We want to find the pressure at which Cd4HgSe4S (R3m) has a density of 6.38 g/cm³, give or take 0.03 g/cm³. To find it, we run PBEsol in Quantum ESPRESSO 7.5. We can only run the calculation at a fixed set of settings, namely 0, 2, 4 and 6 GPa.

We start at 0 GPa and get 5.99 g/cm³. The current value is too low. It is known that pressure raises the density. Following that, the next setting is 2 GPa, with a result of 6.20 g/cm³. A linear estimate from the last two points puts the target near 3.7 GPa. So we go to 4 GPa, the closest available setting, and get 6.39 g/cm³. That meets the target: at 4 GPa we get 6.39 g/cm³, after three runs in total.